The aim is a strain normal to the plane of -0.40 % for Al2O3 (R-3c), within 0.08 %. The biaxial strain in the (0001) plane required is searched for with PBE in VASP 6.6.1. No settings other than -1.6, -0.8, +0.8 and +1.6 % were considered in the runs.

The search is started at -1.6 %, which gives 0.77 %.

So far the value is too high. +0.8 % is tried next, since a crystal that is stretched in a plane usually gets thinner across it. It gives -0.38 %.

The target is thus met within the tolerance after two runs.